This section looks for the pressure that gives Ta2NbW2C5 (R-3m) a volume per atom of 10.676 Å³, allowing a tolerance of 0.020 Å³. The calculations were carried out with PBE in SIESTA 5.4.2. In practice, runs were possible at the following settings and no others: 0, 2.5, 5, 7.5 and 10 GPa.

I started at 2.5 GPa, which gives 10.891 Å³. It is known that pressure lowers the volume per atom. As the result up to this point was too high, this pointed towards 5 GPa, which gave 10.815 Å³. A straight line through the last two runs reaches the target at about 9.6 GPa. The nearest available setting is 10 GPa, which gives 10.668 Å³. The result is within the tolerance of the target, so the search finished after three runs.